### Picking one of the crystals of space group R3 that contain oxygen to match an elastic constant C33

The aim is to find, among 12 crystals of space group R3 that contain oxygen, one with an elastic constant C33 of 196.5 GPa (tolerance 5.0 GPa). Each candidate is calculated in turn with SevenNet-l3i5 in SevenNet. Earlier calculations give the following mean nearest-neighbour distances for the candidates:

```
candidate   mean nearest-neighbour distance (Å)
AlFeBi2O6                                2.0236
LuSc2AlO6                                2.0015
TiIn3O6                                  2.0831
MgCdGeSnO6                               2.0000
ZnCuSi2O6                                1.8256
MgIn2GeO6                                1.9951
SnSb2O6                                  2.0595
Lu2AlGaO6                                1.9920
Lu2ScAlO6                                2.0181
MgHgGeSnO6                               2.0058
MgZnGeSnO6                               1.9711
KNaNb2O6                                 2.0640
```

For crystals of space group R3 that contain oxygen, previous results show a trend: larger mean nearest-neighbour distance, mostly lower elastic constant C33. The choice of candidates follows it.

First candidate: ZnCuSi2O6, with an elastic constant C33 of 280.3 GPa. Too high, so next a crystal with a larger mean nearest-neighbour distance: MgZnGeSnO6 (1.9711 Å), which gives 197.5 GPa. This crystal meets the target within the tolerance. Total: two runs.